We searched 12 sheets that contain phosphorus for one with a band gap of 0.426 eV, to within 0.060 eV. Candidates were calculated one after the other with PBE in GPAW 26.7.0. The table below gives the mean nearest-neighbour distance for each candidate, as obtained in earlier calculations.

```
candidate  mean nearest-neighbour distance (Å)
B4P3N                                   1.6504
ZnSnPCl                                 2.5928
SiGeAsP                                 2.3511
Ge3AsP2                                 2.3923
VPbPCl                                  2.4826
SiGe5P6                                 2.3465
Al2PBr                                  2.4896
NbPbPCl                                 2.5582
Fe2AsPTe6                               2.5071
Ge6As5P                                 2.4534
TaPbPCl                                 2.5600
TaInP2Br2                               2.5599
```

Among sheets that contain phosphorus, a larger mean nearest-neighbour distance mostly goes with a smaller band gap, according to earlier results. This guides which candidate to try next.

We started with Ge3AsP2, which gives 1.519 eV. The value lies above the target. A crystal with a larger mean nearest-neighbour distance is therefore next: TaPbPCl, whose mean nearest-neighbour distance is 2.5600 Å. It gives 0.000 eV. From the last two results, a straight line suggests a mean nearest-neighbour distance of about 2.5130 Å. The nearest candidate still available is Fe2AsPTe6, with 2.5071 Å, and its result is 0.000 eV. Too low a value calls for a smaller mean nearest-neighbour distance. The next candidate is Ge6As5P, at 2.4534 Å, and it gives 1.443 eV. This is above the target, so we turned to Al2PBr, whose mean nearest-neighbour distance of 2.4896 Å is larger. Its result is 0.485 eV. This crystal therefore meets the requirement, and no further candidates need to be calculated.